In this example we have 9 crystals of space group P6/mmm and want to find one whose density is 4.594 g/cm³, within 0.200 g/cm³. The density is calculated for one candidate at a time, using PBE in VASP. For each candidate the mean atomic mass is known in advance, as the following table shows.

```
candidate   mean atomic mass (u)
In3P                        93.9
YZr2O2                      60.7
Na3AlO3                     20.6
Tb4WO                      139.3
Sc2GaSbAs2                  71.9
BaErB4                      58.0
NaS5                        30.5
CsBe2Se4                    66.7
K2ZrO2                      40.3
```

Earlier work on crystals of space group P6/mmm shows a trend that helps here, since a higher mean atomic mass tends to come with a higher density. Following this trend, we can pick the next candidate more sensibly. To get started, we calculate BaErB4 and obtain 7.068 g/cm³. The result is too high. Following our rule, we turn to Na3AlO3, which has a lower mean atomic mass of 20.6 u, and obtain 2.030 g/cm³. Estimate by straight line: mean atomic mass ≈ 39.6 u. Next K2ZrO2 (40.3 u): 2.791 g/cm³. This is where the search finishes, and it finishes without finding the crystal we wanted. From what we have learned so far, and following the rule behind the search, its mean atomic mass ought to fall between 40.3 u and 58.0 u. None of the remaining candidates has a mean atomic mass in that interval, so no further runs are needed. For reference, the best result came from K2ZrO2, at 2.791 g/cm³.